Solution: choosing the biaxial strain in the (110) plane that gives Li (fcc) its wanted electron mean free path at 300 K

Question: which biaxial strain in the (110) plane gives Li (fcc) an electron mean free path at 300 K of 11.9 nm, within 0.1 nm? It is answered by runs with r2SCAN in the unnamed code. Runs can be done only at 0, +1.2, +2.4 and +3.6 %.

At +1.2 %, the first run gives 12.2 nm. The result lies above the target. To find the direction, a second run is made at +2.4 %: 12.6 nm. Drawing a straight line through the last two results puts the target at about +0.3 %, so 0 % is run next and gives 11.9 nm. That result is close enough to the target of 11.9 nm, and the search stops after three runs.

The table below collects every run from the steps above, in the order they were carried out.

\begin{tabular}{lr}
\hline
strain (\%) & electron mean free path at 300 K (nm) \\
\hline
1.2 & 12.2 \\
2.4 & 12.6 \\
0 & 11.9 \\
\hline
\end{tabular}